Searching crystals of four elements for a target bulk modulus

Question: which of 16 crystals of four elements reaches a bulk modulus of 190.8 GPa, within 7.0 GPa? Candidates are taken one by one and calculated with PBEsol in the unnamed code. Here are the volumes per atom of all candidates, taken from earlier calculations.

```
candidate  structure  volume per atom (Å³)
Hf2GeSnO8       Immm                 11.66
TaNbMoP3        P3m1                 15.04
Na3Y2ScO6       C2/m                 12.97
CaCoNiSi2      I-4m2                 14.65
MgCu2SiS4      I-42m                 18.25
Zn5TeSeS3        R3m                 21.47
Ta4SeS3N4       I4mm                 12.84
Ca2AlAgS4      I-42m                 25.18
LiCSN            R3m                 20.36
Sr4TaRhO8       C2/m                 13.94
SiGeSn2O8       P2/m                 10.35
MnAlFeNi       F-43m                 11.33
BaNaNb2O6     P4/mmm                 12.93
GaAgSiSe4        I-4                 24.56
MnGaNiRh        Pmmm                 12.68
LaBiTe2F2       P3m1                 26.62
```

For crystals of four elements, earlier results suggest that volume per atom and bulk modulus move in opposite directions: a larger volume per atom usually means a lower bulk modulus. This is how the candidates are chosen.

1. We start with SiGeSn2O8. Its bulk modulus comes out as 224.7 GPa.
2. That is above the target, so the next candidate has a larger volume per atom: Ta4SeS3N4, at 12.84 Å³. It gives 216.6 GPa.
3. Through the last two results a straight line suggests a volume per atom near 20.77 Å³. LiCSN, at 20.36 Å³, is the nearest of the remaining candidates and gives 15.8 GPa.
4. From the last two results, a straight line meets the target at a volume per atom of roughly 13.81 Å³. Among those left, Sr4TaRhO8 is nearest with 13.94 Å³, and its result is 138.6 GPa.
5. Since the value lies below the target, we take BaNaNb2O6, whose volume per atom is smaller at 12.93 Å³. Its result is 189.5 GPa.

That matches the target 190.8 GPa within the tolerance, and the search ends after five runs.